Among 9 crystals that contain antimony, I looked for one with an estimated Vickers hardness of 6.10 GPa within 0.09 GPa, calculating the estimated Vickers hardness with PBE+D4 in CP2K for one candidate at a time. The bulk modulus of every candidate is known from earlier calculations and is given in the following table.

```
candidate	structure	bulk modulus (GPa)
In3SbAsP	Cm	52.3
Al3BSb2As2	Amm2	69.5
In4SbAsP2	P-4m2	55.1
Al3SbAs2	I-4m2	65.3
Al3SbAsP	Cm	69.6
Al2SbP	P-4m2	67.6
Al2SbAs	P3m1	60.9
In3SbP2	P3m1	54.1
Al3InSb2As2	Amm2	58.1
```

I chose candidates using a trend seen in earlier results for crystals that contain antimony: those with a higher bulk modulus mostly also have a higher estimated Vickers hardness.

I began with Al3InSb2As2 and found an estimated Vickers hardness of 4.67 GPa. Since the result is below the target, the next candidate was Al3BSb2As2, with a higher bulk modulus of 69.5 GPa. This gave 6.04 GPa. This agrees with 6.10 GPa within the tolerance, so no further candidates needed to be examined.